# Which biaxial strain in the (001) plane gives SrTi2PbO6 (P4/mmm) the mean nearest-neighbour distance I wanted

I searched for the biaxial strain in the (001) plane at which the mean nearest-neighbour distance of SrTi2PbO6 (P4/mmm) comes to 2.1301 Å, with a tolerance of 0.0008 Å, running r2SCAN in VASP. Keep in mind that I can only compute at -0.75, 0, +0.75 and +1.5 %.

First I tried −0.75 %. That gives 2.1141 Å.

At this point the value is too low. Since stretching a crystal usually moves its atoms apart, I moved to 0 %, which gave 2.1211 Å.

From a linear estimate on the last two runs, the target should be at about +0.96 %. I went with +0.75 %, the nearest option, and it gives 2.1258 Å.

The straight line through the last two results hits the target around +1.44 %. The closest setting is +1.5 %, and that gives 2.1296 Å.

That meets the target within the tolerance, after four runs.